**Finding the thickness of a film with (110) faces that gives Li (bcc) the wanted work function**

At what thickness of a film with (110) faces does the work function of Li (bcc) come to 3.266 eV (within 0.004 eV)? To find out, we ran PBE calculations in ABINIT. The available settings are 7.3, 9.7, 12.1 and 14.6 Å, and no others can be run.

The first result, at 12.1 Å, is 3.254 eV.

That falls short of the target. To see which way to go we need a second run, at 14.6 Å, and it gives 3.225 eV.

Wrong direction. We go to the other side instead, at 7.3 Å, and get 3.342 eV.

With 7.3 Å and 12.1 Å on either side of the target, 9.7 Å is the natural next step. It gives 3.264 eV.

That lands within the tolerance, so we are done after four runs.

Here are all the runs described above, in the order we did them:

```
thickness (Å)  work function (eV)
12.1                        3.254
14.6                        3.225
7.3                         3.342
9.7                         3.264
```